A crystal with a maximum atomic spin moment of 2.17 μB, within 0.10 μB, was searched for among 12 crystals that contain sulfur. To this end, the maximum atomic spin moment was computed with CP2K 2026.2, using PBE, for one candidate at a time.

Below, the volume per atom known from earlier calculations is tabulated for each of the candidates.

```
candidate      structure  volume per atom (Å³)
MnCdS2              P3m1                  24.2
Mn2TeS               R3m                  27.0
CrW2S6O3            Cmmm                  23.9
MnCdS2             I-42d                  23.6
Ti3Pb3S2O2            C2                  20.5
Mn3RuS8              R-3                  14.5
CrAgS2               R3m                  18.5
MnS2                Pnnm                  14.5
MoSO        half-Heusler                  14.1
MnZnSO              P3m1                  16.8
Rb2MnS2             Ibam                  31.0
HfVS4               R-3m                  18.4
```

The choice of the next candidate was based on earlier results for crystals that contain sulfur, according to which a larger volume per atom is mostly accompanied by a larger maximum atomic spin moment.

The first candidate was Mn2TeS, for which a maximum atomic spin moment of 4.90 μB was obtained. Since the value exceeded the target, MnZnSO, with a smaller volume per atom of 16.8 Å³, was calculated next, yielding 4.83 μB. The result lay above the target. Accordingly, a candidate with a smaller volume per atom was selected, namely MoSO (14.1 Å³), which gave 2.12 μB. This crystal is therefore the one that was sought, and the search was ended.